Finding the number of layers that gives In2SeS (P-3m1) a wanted minimum direct gap

At which number of layers does the minimum direct gap of In2SeS (P-3m1) reach 1.803 eV, within 0.050 eV? We answer this with PBE+D3(BJ) calculations in VASP 6.6.1. Keep in mind that runs can be done at 1, 2, 3 and 4 layers and nowhere in between.

We start at 3 layers and get 1.019 eV. The value is too low. With only one run we cannot yet tell which direction raises it, so a second run follows at 4 layers: 0.889 eV. That step went the wrong way, so we try 2 layers, on the other side. It gives 1.270 eV. That step went the right way but not far enough, so we go on to 1 layer. It gives 1.803 eV. That is close enough to 1.803 eV, so we stop.